**Screening crystals that contain molybdenum for a prescribed density**

A crystal with a density of 5.086 g/cm³ within 0.300 g/cm³ is sought among 8 crystals that contain molybdenum. The calculations, performed one candidate at a time, employ PBEsol in VASP 6.6.1. The candidates and their known mean atomic mass are listed as follows.

```
candidate          mean atomic mass (u)
MoPb3O8 (Immm)                     70.5
In2MoGeS8 (I-4m2)                  54.6
FeMo2 (P-3m1)                      82.6
NbAl10Mo (R-3)                     38.2
Zr2Ti3MoN6 (Cm)                    42.2
MoPb2 (P6_222)                    170.1
Ta2WMoP4 (Pmm2)                    95.7
HfTiMoSi6 (P2)                     54.5
```

Earlier results for crystals that contain molybdenum show that those with a higher mean atomic mass mostly also have a higher density. This tendency guides the choice of candidates.

1. For the first candidate, Ta2WMoP4, the calculation yields 10.722 g/cm³.
2. With the result too high, Zr2Ti3MoN6 is selected for its lower mean atomic mass (42.2 u). Its calculated value is 6.819 g/cm³.
3. The result being too high, the search proceeds to NbAl10Mo, whose mean atomic mass of 38.2 u is lower. It returns 4.070 g/cm³.

The search ends without a crystal meeting the target of 5.086 g/cm³. Given the computed values and the selection rule, a suitable crystal should have a mean atomic mass in the range 38.2 u to 42.2 u, yet no untried candidate lies in that range. The nearest value, 4.070 g/cm³, was obtained for NbAl10Mo.